Problem: among 10 crystals of space group P6_3/mmc, find one with a maximum atomic spin moment within 0.20 μB of 7.06 μB. Method: PBE+U, in VASP, calculating one candidate after another.

The table below lists the volume per atom for each candidate, taken from earlier calculations.

\begin{tabular}{lr}
\hline
candidate & volume per atom (Å³) \\
\hline
Rb3Co2F9 & 16.94 \\
GdCrGe3 & 18.42 \\
Sr3Co2MoO9 & 11.96 \\
Cs3MgFe2F9 & 16.55 \\
Sr3Cr2MoO9 & 12.73 \\
Gd3Pd7BC & 16.79 \\
EuMg2Cu9 & 15.27 \\
KMnBO3 & 12.31 \\
LiNi2AgO4 & 11.35 \\
Rb3MgNi2F9 & 14.63 \\
\hline
\end{tabular}

For crystals of space group P6_3/mmc, earlier results suggest that the maximum atomic spin moment tends to be larger when the volume per atom is larger. We let this guide the search.

Our first choice is Sr3Co2MoO9, which gives 0.00 μB. This is too low, so we turn to a crystal with a larger volume per atom: Rb3Co2F9, with 16.94 Å³. It gives 3.23 μB. Too low. We therefore choose GdCrGe3, whose volume per atom is larger (18.42 Å³), and find 6.94 μB. That matches the target of 7.06 μB, and the search is complete.